# Which of the crystals of space group Pmmn has the density we need

Among 10 crystals of space group Pmmn, the aim was to find one whose density is 6.896 g/cm³, give or take 0.300 g/cm³. Each candidate was calculated in turn with PBE, using GPAW 26.7.0. The mean atomic mass of every candidate is already known and is listed below.

```json
[
  {"candidate": "RuC2", "mean atomic mass (u)": 41.70},
  {"candidate": "InAu3", "mean atomic mass (u)": 176.43},
  {"candidate": "ZrHfO4", "mean atomic mass (u)": 55.62},
  {"candidate": "ZrTiGe2", "mean atomic mass (u)": 71.09},
  {"candidate": "TiTa", "mean atomic mass (u)": 114.41},
  {"candidate": "AlCu", "mean atomic mass (u)": 45.26},
  {"candidate": "HfTiGe2", "mean atomic mass (u)": 92.90},
  {"candidate": "Hf2CN", "mean atomic mass (u)": 95.75},
  {"candidate": "TaNbN2", "mean atomic mass (u)": 75.47},
  {"candidate": "Zr2SiC", "mean atomic mass (u)": 55.64}
]
```

For crystals of space group Pmmn, previous results suggest that where the mean atomic mass is higher, the density is mostly higher too. I let that guide the search. I started with HfTiGe2, which came out at 8.734 g/cm³. Too high, so I moved to a crystal with a lower mean atomic mass, namely ZrTiGe2 (71.09 u), which gave 6.614 g/cm³. This crystal fits the target, so no further candidates needed checking.